## Finding the shear strain between [11-20] and [1-100] at which SiC (wurtzite) has the required band gap

At which shear strain between [11-20] and [1-100] does the band gap of SiC (wurtzite) reach 2.9 eV, within 0.1 eV? This is answered with DD-RSH-CAM calculations in VASP. Relaxation of the structures had been done with r2SCAN in advance. Calculations can be carried out only at the following settings: 0, +2.25, +4.5 and +6.75 %.

Starting at +4.5 %, the result is 3.3 eV. This is too high, and one run does not show which way to go, so a second run is made at +2.25 %. It gives 3.4 eV. Since the last step went the wrong way, the next run is made at +6.75 % instead, giving 2.9 eV. Here the result falls within the tolerance, which concludes the search.